## Choice of strain along [1-100] under uniaxial stress to reach a specified volume per atom for MnAlNi (P6_3/mmc)

The aim is to find the strain along [1-100] under uniaxial stress at which the volume per atom of MnAlNi (P6_3/mmc) reaches 12.73 Å³, to within 0.01 Å³. This is answered with PBE calculations in VASP 6.6.1. Calculations can be run only at the following settings: -1, 0, +1 and +2 %.

At 0 %, the starting point, the result is 12.67 Å³.

The value so far is too low. Since stretching a crystal usually gives it more volume, the next setting lies on the side this indicates, and +2 % gives 12.79 Å³.

On a linear estimate from the two most recent runs, the target lies near +1.0 %. A run at +1 %, the nearest available setting, gives 12.73 Å³.

The search therefore stops at +1 %, where the value of 12.73 Å³ meets the target of 12.73 Å³. In all, three runs were needed.

For reference, the runs are summarised below in the sequence in which they were made.

```
strain (%)	volume per atom (Å³)
0	12.67
2	12.79
1	12.73
```